# Screening films that contain nitrogen for a target ionisation energy

The goal is an ionisation energy of 6.4 eV, to within 0.1 eV, among 11 films that contain nitrogen. Candidates are calculated one after another with rSCAN in VASP. All crystal structures had been relaxed with PBE before these calculations. The band gap of each candidate is known from earlier calculations:

```
candidate       crystal structure    film  band gap (eV)
AlGaPN(11-20)                P3m1  10.6 Å            0.7
AlGa2P2N(010)                  Cm   7.3 Å            2.0
GaAl3N4(11-20)               P3m1   7.9 Å            2.7
ZnGeN2(11-20)                 R3m   9.7 Å            0.4
SrMg2N2(11-20)              P-3m1   7.3 Å            1.0
GaAlN2(11-20)                 R3m   7.9 Å            2.2
BeSiN2(110)                 I-42d  10.1 Å            2.9
Al3PN2(110)                Cmc2_1  15.1 Å            2.8
Si2GeN4(010)               P2_1/m   7.5 Å            1.2
InN(10-10)               wurtzite  15.5 Å            0.3
YInN2(100)                 P4/nmm   8.6 Å            0.1
```

Earlier results for films that contain nitrogen show that those with a larger band gap mostly have a higher ionisation energy. This guides the choice of candidates. We start with InN(10-10) and obtain 5.4 eV. Too low, so next comes a crystal with a larger band gap: Si2GeN4(010), at 1.2 eV. It gives 6.1 eV. The value falls short of the target, so the next candidate has a larger band gap. GaAlN2(11-20), at 2.2 eV, gives 5.9 eV. GaAlN2(11-20) breaks the rule of thumb: its result lies further from the target, so more than the band gap plays a part. Since that is too low, GaAl3N4(11-20), with a larger band gap of 2.7 eV, is next. Result: 5.9 eV. Below the target. Next is BeSiN2(110), whose band gap is larger at 2.9 eV, with a result of 6.4 eV. That is the crystal sought. Search complete after five runs.